Which of the crystals of space group R32 has the wanted band gap

Problem: which of the 13 crystals of space group R32 has a band gap of 5.281 eV, to within 0.200 eV? The band gap is calculated with HSE06 in VASP, one candidate at a time. The geometries used here come from relaxations with r2SCAN.

The mean atomic mass, already known for each candidate, is listed below.

```
candidate  mean atomic mass (u)
SrAl2B2O7                 22.93
SrAl2SnO6                 35.63
MgHfAl2O6                 35.28
Au5Sn                    183.93
KBe2BO3F2                 17.10
SrAl2B2S7                 32.30
SrHfAl2O6                 41.61
SrSc2TiO6                 32.14
SrSc2B2O7                 25.93
BaSc2TiO6                 37.11
ScInO3                    41.55
Ba6Ni5O15                 52.21
BaSc2B2O7                 30.07
```

For crystals of space group R32, earlier results show the band gap is mostly smaller where the mean atomic mass is higher. That points the way. Candidate 1 is SrAl2SnO6, with a band gap of 2.102 eV. The result is too low, so a crystal with a lower mean atomic mass comes next: KBe2BO3F2, with a mean atomic mass of 17.10 u. It gives 8.192 eV. From the last two results, a straight line places the target at about 25.96 u in mean atomic mass. We take SrSc2B2O7 (25.93 u) and obtain 6.011 eV. The result is too high, so a crystal with a higher mean atomic mass comes next: MgHfAl2O6, with a mean atomic mass of 35.28 u. It gives 5.446 eV. This crystal therefore meets the requirement, which ends the search.